The question taken up next concerns Ni2Pd (Immm): which biaxial strain in the (010) plane gives it a strain normal to the plane of -2.722 %, to within 0.300 %? It is settled by calculations with MEAM in LAMMPS 22 Jul 2025. Calculations are available at -2, -1, +1 and +2 % and at no other settings.

At -2 %, the starting point, the result is 2.765 %. So far the result is too high. It is known that a crystal that is stretched in a plane usually gets thinner across it, and this points the search toward -1 %. The value there is 1.379 %. According to a straight line through the two most recent results, the target lies at about +2.0 %. Since the nearest setting available is +2 %, the next run is made there and gives -2.712 %. This lies within the tolerance of the target, and the search ends after three runs.